A search over pressure for a target lattice parameter c of MoSiC2 (P3m1)

We want to find the pressure at which the lattice parameter c of MoSiC2 (P3m1) reaches 10.938 Å, within 0.008 Å. To answer this, we run calculations with PBEsol in the unnamed plane-wave code. We can only run the calculations at 0, 4, 8, 12 and 16 GPa.

We start at 16 GPa and obtain 10.826 Å. So far the result is too low. We know that pressure usually shortens the lattice parameters. This points to 12 GPa, which yields 10.861 Å.

From a linear estimate based on the last two runs, we expect the target near 3.2 GPa. We run at 4 GPa, the closest available setting, and obtain 10.941 Å. This meets the target of 10.938 Å within the tolerance, and the search finishes after three runs.

Here are all the runs described above, listed from first to last:

```
pressure (GPa)   c (Å)
16              10.826
12              10.861
4               10.941
```